## Which biaxial strain in the (001) plane brings the volume per atom of Sr2MnO3 (C2/c) to a set value?

You vary the biaxial strain in the (001) plane for Sr2MnO3 (C2/c) until its volume per atom comes to 15.39 Å³ within 0.03 Å³. The calculations run in VASP 6.6.1 with PBEsol. You can run the calculation only at -2, -1, 0, +1 and +2 %.

At 0 %, the first calculation yields 15.22 Å³. The current value is too low. From physics we know that stretching a crystal usually gives it more volume, so +1 % is the sensible next choice. It yields 15.40 Å³. This lies within the tolerance, so the search stops.